This section determines the strain along [0001] under uniaxial stress for which the transverse strain of PbClF (P6_3/mmc) is −0.167 % within 0.020 %. All runs use PBE in CP2K 2026.2. Runs are available at -1, -0.5, +0.5 and +1 % and at no intermediate or further settings.

The first calculation is done at +0.5 % and gives −0.085 %. The result so far is too high. Since a crystal that is stretched in one direction usually shrinks across it, the next run used +1 %, which gave −0.168 %. This is within the tolerance, so the search ends after two runs. An interpolation between the runs gives about +0.994 % for exactly −0.167 %.